## Matching a wanted formation energy within crystals of three elements

One candidate at a time, PBEsol calculations in VASP 6.6.1 give the formation energy of 14 crystals of three elements, until one reaches -0.5271 eV/atom within 0.0400 eV/atom.

Below, the mean atomic mass is listed for each candidate. These values are already known.

```
candidate	structure	mean atomic mass (u)
Cu3AgPt2	Pm	114.78
Ga2BiAs	R3m	105.84
CdNiO4	Imma	39.18
NaSnSb	P4/nmm	87.82
TiAl2Co	R3m	40.19
CsCrS2	R-3m	62.26
MnNiTe2	R-3m	92.21
TiNiGe2	Pmn2_1	62.95
CoNi3Si4	R3	43.42
Al3CuPt	I4mm	67.91
ScAuO3	C2/c	57.98
SiPbAs2	R3m	96.28
Nb7MoN8	Pmmm	53.65
Zn2PbS3	P-3m1	72.36
```

Within crystals of three elements, earlier results link a higher mean atomic mass to a higher formation energy in most cases. This points the search to the next candidate. The calculation for CsCrS2, the first candidate, gives -0.8806 eV/atom. To raise the result, we choose NaSnSb, whose mean atomic mass of 87.82 u is higher. The calculation gives -0.1291 eV/atom. A straight line through the last two results puts the target at a mean atomic mass of about 74.28 u. Of the remaining candidates, Zn2PbS3 comes nearest, with 72.36 u, and it gives -0.5068 eV/atom. With a value this close to the target of -0.5271 eV/atom, this crystal is the answer, found after three runs.